Which share of In replaced by Al gives GaInAs2 (R3m) a lattice parameter a of 7.235 Å, within 0.010 Å? We find out by calculation with MACE-MPA-0+D3(BJ) in MACE. Runs are available only at 0, 33.3, 66.7 and 100 %.

At 66.7 %, the first run yields 7.042 Å. The value lies below the target. One point does not fix the direction. So we try 33.3 % next, which gives 7.135 Å. Right direction, not yet far enough. The run at 0 % yields 7.237 Å. The result is close enough to 7.235 Å. The search is complete after three runs.